Question: which biaxial strain in the (10-10) plane brings the density of Zr3CN (R3c) to 6.897 g/cm³, within 0.010 g/cm³? Method: LDA in CP2K. No setting other than -1, 0, +1 and +2 % is open for a run.

Starting at 0 % gives a value of 6.978 g/cm³.

So far the result is too high. Since stretching a crystal usually lowers its density, the search moves to +2 %. The value there is 6.819 g/cm³.

A straight line through the last two runs reaches the target at about +1.0 %. The nearest available setting is +1 %. It gives 6.898 g/cm³.

This is within the tolerance of the target. The search ends.

The table below lists every run in chronological order.

```
strain (%),density (g/cm³)
0,6.978
2,6.819
1,6.898
```